Search over the pressure for Zr3Ti5Si8 (Pmm2), target mean nearest-neighbour distance 2.6331 Å, tolerance 0.0010 Å. Method PBE, program CP2K. The calculations can be done at 0, 2, 4 and 6 GPa and at no other settings.

First run at 0 GPa: 2.6532 Å.

Current value: too high. Since pressure usually brings the atoms closer together, the next setting is 4 GPa. Result: 2.6381 Å.

A linear estimate gives about 5.3 GPa. Run at 6 GPa, nearest possible: 2.6338 Å.

The target was 2.6331 Å, and this result is within tolerance. Done.

All runs described above are listed below in the order they were made.

```
pressure (GPa)  mean nearest-neighbour distance (Å)
0                                            2.6532
4                                            2.6381
6                                            2.6338
```